The task is to find, among 11 crystals that contain arsenic, one with a minimum direct gap of 0.85 eV within 0.05 eV. Each candidate is calculated in turn with PBE in CP2K. The crystal structures were relaxed beforehand with another method, PBEsol.

For all candidates, the mean atomic mass is given below:

\begin{tabular}{lrr}
\hline
candidate & structure & mean atomic mass (u) \\
\hline
Ga5As3P2 & R3m & 63.53 \\
Al2GaAs2P & Imm2 & 50.75 \\
Al2Ga4AsP5 & Pmm2 & 46.89 \\
Ga5As2P3 & R3m & 59.14 \\
Al2GaAsP2 & Imm2 & 43.43 \\
FeAsCl & Pmn2\_1 & 55.41 \\
In7As3P4 & Cm & 82.31 \\
Al4SbAs3 & Cm & 56.81 \\
AlGaAsP & Pm & 50.65 \\
Al3As2P & Cc & 43.63 \\
AgAsS2 & R-3 & 61.73 \\
\hline
\end{tabular}

Among crystals that contain arsenic, a higher mean atomic mass has mostly gone with a smaller minimum direct gap in earlier results, so the search uses this as a guide.

Candidate one, Al4SbAs3, has a minimum direct gap of 0.91 eV.

The result lies above the target, so Ga5As2P3, whose mean atomic mass is higher at 59.14 u, is tried. It gives 1.04 eV.

The result for Ga5As2P3 moved away from the target, against the rule of thumb, so mean atomic mass is not all that counts. The search continues. Since the value is too high, the search moves to a higher mean atomic mass. The choice is Ga5As3P2 (63.53 u), which gives 0.85 eV.

Match found. The search is complete after three runs.